At which biaxial strain in the (001) plane does ZrTiGe (Cmcm) have a mean nearest-neighbour distance of 2.686 Å? Tolerance 0.004 Å. Runs use PBEsol in the unnamed plane-wave code. Settings are limited to -2.4, -1.2, 0, +1.2 and +2.4 %. Other values cannot be run.

At 0 % the value is 2.656 Å. Value too low at this point. Stretching a crystal usually moves its atoms apart, so we try +1.2 % next. The run gives 2.677 Å.

Right direction, not far enough. Next: +2.4 %. It gives 2.698 Å. None of the settings gives a result within the tolerance. The target, 2.686 Å, lies between the results of the neighbours +1.2 % and +2.4 %. +1.2 % is nearest, with 2.677 Å. A straight line between them gives about +1.7 % at the target.

All runs so far, in the order they were made:

```
strain (%)  mean nearest-neighbour distance (Å)
0                                         2.656
1.2                                       2.677
2.4                                       2.698
```